This search concerns AlSb (zinc blende). We want its band gap to come to 1.20 eV, within 0.02 eV, by choosing the biaxial strain in the (001) plane. Each setting is calculated with PBE in SIESTA. Settings in between cannot be run. The allowed settings are -4.5, -3, -1.5 and 0 %.

We begin with 0 %. This gives 1.31 eV. The first run sits at one end of the available settings. Its value is too high. Settings on one side remain to be tried. Next comes −1.5 %, with a result of 1.20 eV. The tolerance is met. The search took two runs in total.